The aim is to find, among 16 crystals that contain carbon, a crystal whose density is 9.165 g/cm³ to within 0.400 g/cm³. Candidates were calculated one after another using r2SCAN in VASP.

The mean atomic mass is available for all candidates and is tabulated here.

```
candidate    structure  mean atomic mass (u)
HfTa2V2C5         Immm                    70
HfVWC3            P3m1                    75
TiWSiC             R3m                    68
ZrSi3Ge2C2        Amm2                    43
ZrHf2CN2          P3m1                    81
GePb5C4           Imm2                   116
GeCO4            F-43m                    25
TaWCN             Pmm2                    98
Si4GeSnC4         P3m1                    35
Hf2Ta3C5        I4/mmm                    96
Si5Ge4PbC2          Cm                    55
ZrVC2           P4/mmm                    42
Ta2WMoCN          P2/m                   111
TiNbAl2W2C2       P3m1                    73
ZrTa2C3         I4/mmm                    82
Hf3CN2            Immm                    96
```

The selection is guided by earlier results for crystals that contain carbon: in these, a higher mean atomic mass mostly goes with a higher density.

The value obtained for Si4GeSnC4, the starting candidate, is 4.424 g/cm³. As the result falls short of the target, the search moves to a higher mean atomic mass. The next candidate, TiWSiC (68 u), yields 8.638 g/cm³. The last two results define a straight line. It reaches the target at a mean atomic mass of about 72 u. Among those left, TiNbAl2W2C2 is closest, at 73 u, and gives 8.955 g/cm³. The result falls within the tolerance, so this crystal is the one that was looked for, and the search ends after three runs.